The question here is which biaxial strain in the (0001) plane gives MgWN2 (P6_3/mmc) a band gap of 1.418 eV, within 0.030 eV, and we settled it with MN12-SX calculations in VASP 6.6.1. The geometries used here come from earlier relaxations with HSE06. Calculations are available only at -1, 0, +1 and +2 %, so the answer is limited to these settings.

A first calculation at 0 % yields 1.671 eV.
Since the value is too high and one run cannot tell which way to go, we checked +2 % as well and found 1.220 eV.
The last two runs, joined by a straight line, suggest roughly +1.1 %, and the nearest setting we could use, +1 %, yields 1.433 eV.
The result falls within the tolerance, so no further runs are needed. In total the search took three runs.